**Finding the thickness of a film with (100) faces that gives ZnAlNO (Pca2_1) a target mean nearest-neighbour distance**

This search asks at which thickness of a film with (100) faces the mean nearest-neighbour distance of ZnAlNO (Pca2_1) reaches 1.8261 Å, within 0.0030 Å. r2SCAN calculations in the unnamed plane-wave code answer it. The data set contains runs at 5.5, 8.2, 11 and 13.7 Å only.

Starting at 13.7 Å, the calculation gives 1.8365 Å. A value that is too high at the outermost setting leaves only one direction open. The search therefore tries 11 Å next and obtains 1.8282 Å. That matches the target of 1.8261 Å within the tolerance, and the search ends after two runs.